Which of 13 crystals that contain aluminium has a formation energy of -0.3107 eV/atom, within 0.0400 eV/atom? Formation energy is calculated one candidate at a time with PET-OMat-S in UPET.

Earlier calculations give the mean nearest-neighbour distance of each candidate:

| candidate | mean nearest-neighbour distance (Å) |
|---|---|
| Al8As7P (Pmm2) | 2.458 |
| YAl8Cu4 (I4/mmm) | 2.635 |
| Hf3Ta3Al6C10 (P-3m1) | 2.105 |
| TiAl2W (Pmmm) | 2.714 |
| Al2Mo (P4/mmm) | 2.668 |
| Al2Ga3In4BSb10 (C2) | 2.647 |
| AlIn2AsP2 (I-4m2) | 2.512 |
| Al3GaIn2Sb5As (Cm) | 2.658 |
| CaAlSbS (R3m) | 2.525 |
| Ba3Hf3Al2C2 (P-4m2) | 2.627 |
| LuAl3 (P6_3/mmc) | 2.839 |
| Al4CoCu2Ir (P4mm) | 2.543 |
| GaAl3N4 (P3m1) | 1.914 |

Earlier results for crystals that contain aluminium show that those with a larger mean nearest-neighbour distance mostly have a higher formation energy. This guides the choice. First candidate: Al2Ga3In4BSb10, formation energy -0.0232 eV/atom. This is too high, so a crystal with a smaller mean nearest-neighbour distance is taken next: Al8As7P, whose mean nearest-neighbour distance is 2.458 Å. It gives -0.4965 eV/atom. By a straight line through the last two points, the target lies near 2.532 Å in mean nearest-neighbour distance. CaAlSbS (2.525 Å) is nearest and gives -0.9835 eV/atom. Contrary to the guide, CaAlSbS is further off. Mean nearest-neighbour distance alone does not set the result. Continuing. With the result below the target, we try YAl8Cu4, whose mean nearest-neighbour distance of 2.635 Å is larger. Its result is -0.3226 eV/atom. That meets the target. The search ends with this crystal after four runs.